The task is to find, among 10 crystals that contain zirconium, a crystal whose effective hole mass is 0.42 mₑ to within 0.05 mₑ. Candidates are computed one by one with vdW-DF-C09 in SIESTA. From earlier calculations, the candidates have these values of band gap:

| candidate | structure | band gap (eV) |
|---|---|---|
| ZrHf2Se3S3 | Cm | 0.43 |
| ZrTi2Pb3O9 | Pmm2 | 2.16 |
| ZrHf2Se5S | P3m1 | 0.36 |
| SrZrSnPbO6 | P4/mmm | 1.55 |
| ZrHfS4 | P-4m2 | 0.66 |
| ZrHfSe4 | P-4m2 | 0.31 |
| ZrHf2S6 | C2/m | 0.61 |
| ZrHf2Se2S4 | C2/m | 0.46 |
| Zr2SiGeO8 | C2/m | 1.10 |
| ZrSi3O8 | C2/m | 2.93 |

We choose with a rule drawn from earlier results for crystals that contain zirconium: a larger band gap mostly means a larger effective hole mass.

We start with ZrHf2S6, whose effective hole mass comes out as 0.58 mₑ. The value exceeds the target, so we turn to a crystal with a smaller band gap. For ZrHf2Se5S, at 0.36 eV, the result is 0.30 mₑ. The linear estimate from the last two results places the target near a band gap of 0.47 eV. The closest remaining candidate is ZrHf2Se2S4, at 0.46 eV, which yields 0.49 mₑ. Too high. The next candidate, ZrHf2Se3S3, has a smaller band gap (0.43 eV) and gives 0.34 mₑ. It is worth recording where this search finishes. The bounds on the band gap are 0.43 eV and 0.46 eV, fixed by the results so far and by the guiding rule, and no untried crystal falls between them. The best we managed was 0.49 mₑ, for ZrHf2Se2S4, after four runs in total.